Our question: at what biaxial strain in the (001) plane does the density of Si3Ge (Pmn2_1) reach 3.13 g/cm³, within 0.01 g/cm³? We answer it with Tersoff calculations in LAMMPS. Runs are possible at -1.5, -0.75, 0, +0.75 and +1.5 %, and at no other setting.

First try: 0 %. This gives 3.16 g/cm³.

So far the value is too high. Since stretching a crystal usually lowers its density, the search moves to +0.75 %. That run gives 3.13 g/cm³.

That meets the tolerance. No further runs are needed.